Calculations with Tersoff, carried out in LAMMPS, are used to find the share of Ge replaced by Si that brings the volume per atom of Ge (diamond) to 21.65 Å³, within 0.10 Å³. The data cover the settings 0, 37.5, 50, 87.5 and 100 % and no others.

At 0 %, the starting point, the result is 22.63 Å³. Too high a value at the very first setting, which lies at one end of the range, leaves settings on one side only. Of these, 37.5 % is tried next and gives 21.60 Å³. That result meets the target of 21.65 Å³ within the tolerance, so no further runs are needed. For exactly 21.65 Å³, interpolating between runs gives a setting of about 35.7 %.